Memo: formation energy requirement and candidate selection among crystals that contain tin

To find which of 12 crystals that contain tin reaches a formation energy of -3.18 eV/atom (within 0.10 eV/atom), candidates were run one by one with MACE-MPA-0 in MACE. For each candidate, the volume per atom is already known from earlier calculations:

```
candidate,structure,volume per atom (Å³)
La2BeSnO6,R-3,12.058
MgIn2SnN4,Pm,15.248
Ni2AuSn,P4_2/mmc,14.856
SnC,wurtzite,16.306
GeSn,wurtzite,28.648
Na4SnO4,P-1,15.616
Ge5Sn,P3m1,25.228
Mg2Zn9SnO12,P31m,12.873
ZrHf2SnO8,I-42m,11.586
Sr2TiSnO6,P4/mbm,12.920
Sn4TeO7,Pmm2,15.692
HfTiSnPbO6,F-43m,13.302
```

Among crystals that contain tin, a larger volume per atom has mostly gone with a higher formation energy in earlier results, and the search uses this as a guide. First up is GeSn, at 0.01 eV/atom. That is too high, so a crystal with a smaller volume per atom is next: SnC, with a volume per atom of 16.306 Å³. It gives 0.74 eV/atom. Against expectation, SnC lands further from the target. Volume per atom alone does not decide the outcome, and the search goes on. With the result too high, the search moves to La2BeSnO6, whose volume per atom is 12.058 Å³, a smaller value. It yields -2.78 eV/atom. Too high. Moving to a smaller volume per atom, the next candidate is ZrHf2SnO8 (11.586 Å³), which gives -3.13 eV/atom. The crystal meets the requirement, so no further candidates are checked. Total: four runs.